The question is which of 12 crystals of space group I-4 has a transverse speed of sound of 2.4 km/s, to within 0.1 km/s. To answer it, we calculate the transverse speed of sound candidate by candidate, using PET-OMAD-S in UPET. The table below lists the mean atomic mass of each candidate, which we already know.

```
candidate   mean atomic mass (u)
Mg2VGaP4                      37
SrCaW2O8                      52
ZnAl2Te4                      90
AlPS4                         31
AlPO4                         20
Zn2GeSnAs4                    78
Al2HgTe4                     109
HfZnCu2S4                     62
GaInB2N4                      33
AlPSe4                        62
ZrZnCu2Se4                    75
BeSO4                         18
```

Here is a helpful pattern from earlier results: among crystals of space group I-4, the transverse speed of sound mostly falls as the mean atomic mass rises. So we let the mean atomic mass guide our choice.

For AlPO4, the first one we try, the transverse speed of sound is 3.2 km/s. Since the result is too high, the next candidate should have a higher mean atomic mass. We take Mg2VGaP4 (37 u) and get 2.5 km/s. This crystal meets the target of 2.4 km/s, so no more candidates need to be checked. In total the search took two runs.